Which of 11 crystals of space group P6_3mc has a band gap of 3.6 eV, within 0.1 eV? To find out, the band gap is calculated for one candidate at a time with TPSS in VASP.

The formation energy of every candidate is already known from earlier calculations, as the following table shows.

| candidate | formation energy (eV/atom) |
|---|---|
| KGeSb | −0.2755 |
| MgSe | −1.3406 |
| KSnSb | −0.3595 |
| TiSi2C3 | −0.2324 |
| SiC | −0.3703 |
| MgO | −2.6826 |
| MgS | −1.5032 |
| HfSi2C3 | −0.1611 |
| MoN | −0.4465 |
| NbSiC2 | 0.1066 |
| LiRuN | −0.0017 |

In earlier results for crystals of space group P6_3mc, a higher formation energy has mostly been accompanied by a smaller band gap. We use this trend to decide which of the candidates to examine.

1. Taking SiC first, we obtain 2.0 eV.
2. The result falls short of the target. We therefore choose MgSe, with its lower formation energy of −1.3406 eV/atom, and the calculation gives 2.8 eV.
3. Being below the target, the result points toward a lower formation energy, so we calculate MgS (−1.5032 eV/atom) and find 3.6 eV.

The target is met by MgS, at 3.6 eV. This took three runs.